Let's find a crystal among 14 crystals that contain selenium whose band gap is 2.70 eV, within 0.10 eV. We run VASP with HSEsol on one candidate at a time. The geometry of each crystal comes from an earlier relaxation with PBE. Here is the mean atomic mass of each candidate, known before the search starts.

```
candidate      structure  mean atomic mass (u)
Cd4Te3Se            P3m1                 113.9
Zn2TeSe            P-6m2                  84.3
In2CdSe4            Ama2                  94.0
CaHgGeSe3            P-6                  91.7
Hg4Te3Se            P3m1                 158.0
RbKSeBr6           I-4m2                  75.9
Cu2ZnSnSe4         I-42m                  78.4
Sb2Te2Se              Cm                 115.5
Hf3TiSe8           P-4m2                 101.3
Ba4Cu2Se3O3           Cm                  80.1
Zn2SeS             P-4m2                  60.4
Ge2SnTeSe2          P3m1                  91.6
MgZn2SeS2           P3m1                  49.7
ZnCu4HgSi2Se8         C2                  75.5
```

Among crystals that contain selenium, earlier results show that a higher mean atomic mass mostly comes with a smaller band gap. This guides which candidate we try next.

1. First up is Hg4Te3Se, with a band gap of 0.00 eV.
2. This is below the target. The next crystal is Cu2ZnSnSe4, whose mean atomic mass of 78.4 u is lower. It gives 0.41 eV.
3. As the result falls short of the target, MgZn2SeS2, with a lower mean atomic mass of 49.7 u, is calculated next and gives 2.67 eV.

That matches the target of 2.70 eV, and we can stop after three runs.